The aim is a density of 9.56 g/cm³ (within 0.30 g/cm³) among 13 crystals of two elements. rev-vdW-DF2 calculations in VASP treat one candidate at a time. The table below lists the known mean atomic mass of every candidate.

| candidate | mean atomic mass (u) |
|---|---|
| GeSe (Pnma) | 75.8 |
| HgS (zinc blende) | 116.3 |
| MoS2 (P6_3/mmc) | 53.4 |
| BaO2 (I4/mmm) | 56.4 |
| CsMg3 (Pmm2) | 51.5 |
| V2O5 (Pmmn) | 26.0 |
| Ag2O (Pn-3m) | 77.2 |
| PtTe2 (CdI2 type) | 150.1 |
| Mg3Sb2 (P-3m1) | 63.3 |
| PdTe2 (CdI2 type) | 120.5 |
| BN (P6_3/mmc) | 12.4 |
| HgSe (P3_121) | 139.8 |
| TaSe2 (CdI2 type) | 113.0 |

Within crystals of two elements, previous results link a higher mean atomic mass mostly to a higher density. The next candidate is chosen with this in mind.

First in line is PtTe2, with a density of 9.95 g/cm³.

A lower mean atomic mass is needed, and HgSe (139.8 u) is calculated next, returning 9.68 g/cm³.

Matching the target of 9.56 g/cm³, this crystal is the one sought, found after two runs.